### Dependence of the minimum direct gap of SiO2 (P3_121) on biaxial strain in the (0001) plane

The aim was to find the biaxial strain in the (0001) plane at which the minimum direct gap of SiO2 (P3_121) reached 7.95 eV, within 0.01 eV. This was determined by calculations with HSE06@PBE in GPAW. The atomic positions and cell shapes were taken from an earlier relaxation with PBEsol. Runs were possible only at the following settings: -2.4, -1.2, 0, +1.2 and +2.4 %.

Starting at 0 %, the calculation gave a value of 7.97 eV. The result exceeded the target. With only one run, the direction of change was not yet known, so a further run was made at -1.2 %, which gave 8.02 eV. Reversing the direction, the next run was made at +1.2 %, where the value was 7.92 eV. The target of 7.95 eV lay between the results for the neighbouring settings 0 % and +1.2 %, but neither came within the tolerance. The closer of the two was 0 %, with 7.97 eV. A straight-line interpolation between the two results placed the target at about +0.5 %.